Among 14 crystals that contain nickel, is there one whose formation energy comes to −0.4427 eV/atom, within 0.0200 eV/atom? The formation energy of each candidate is worked out in turn, using PBEsol in VASP 6.6.1.

What we do know beforehand is the mean atomic mass of every candidate, as follows.

```
candidate      structure  mean atomic mass (u)
Ni2PdPtSi2Ge2         Pm                  77.5
TiCoNi2Si4            Pm                  42.1
CaNiO2            P4/mmm                  32.7
GaNi2As           Pmn2_1                  65.5
NiPd2Sn           P4/mmm                  97.6
CoNi2Cu2Rh          Pmm2                  67.7
Fe2Co3Ni2Pt7        P4mm                 126.5
FeNi6Sn           P4/mmm                  65.8
MgCo3Ni3Sn6         Cmm2                  83.8
Fe4Ni2PdPt          Pmm2                  80.3
Fe3Ni7PdPt          Pmmm                  73.3
NiAgRu2             R-3m                  92.2
Ga2NiSe2S2            C2                  60.0
Mn2NiCuBiSb         Pmm2                  93.8
```

Earlier results for crystals that contain nickel show that those with a higher mean atomic mass mostly have a higher formation energy as well, which helps to guide the choice.

1. The first candidate is CoNi2Cu2Rh, with a formation energy of 0.0979 eV/atom.
2. That is too high, so the next candidate should have a lower mean atomic mass: TiCoNi2Si4, with 42.1 u. It gives −0.4724 eV/atom.
3. That is too low, so the next candidate should have a higher mean atomic mass: Ga2NiSe2S2, with 60.0 u. It gives −0.4525 eV/atom.

With that result, the search has found its crystal, after three runs.